## Strain along [010] under uniaxial stress at which Sb2Se3 (Pnma) attains the wanted minimum direct gap

At which strain along [010] under uniaxial stress does the minimum direct gap of Sb2Se3 (Pnma) come to 0.721 eV, within 0.006 eV? This is answered by PBE+D3(BJ) calculations carried out in Quantum ESPRESSO. Calculations can be carried out only at -1.5, 0, +1.5 and +3 %.

Starting at 0 %, the result is 0.824 eV.

This is too high, and the direction is not yet known, so a second run is made at +3 %. It gives 0.723 eV. Since the target is reached within the tolerance, the search is complete.